Biaxial strain in the (001) plane as a control on the density of Nb3Ag2TeS6 (Amm2)

The aim here is to find the biaxial strain in the (001) plane at which Nb3Ag2TeS6 (Amm2) attains a density of 5.48 g/cm³, to within 0.02 g/cm³. The density is computed with r2SCAN in VASP. No settings other than -3, -1.5, 0, +1.5 and +3 % were considered in the runs.

At -1.5 %, the initial run returns 5.84 g/cm³. The current value is too high, and the physics offers a clear guide here: stretching a crystal usually lowers its density. Following this, the search turns to 0 %, where the value is 5.72 g/cm³.

A straight line through the last two runs reaches the target at about +3.0 %. The nearest available setting is +3 %, which gives 5.48 g/cm³. This meets the target of 5.48 g/cm³ within the tolerance, which concludes the search after three runs.